The question was at which pressure the mean nearest-neighbour distance of InNiAu2Sn (P3m1) would be 2.692 Å, with a tolerance of 0.001 Å. It was answered by runs with PET-MAD-S 1.6 in UPET. At no setting other than 0, 1.5, 3 and 4.5 GPa was a run possible.

A first calculation at 0 GPa yielded 2.710 Å. It was known that pressure usually brings the atoms closer together. As the value was too high, 3 GPa was chosen next, and it gave 2.692 Å. With this value inside the tolerance, the search was complete after two runs.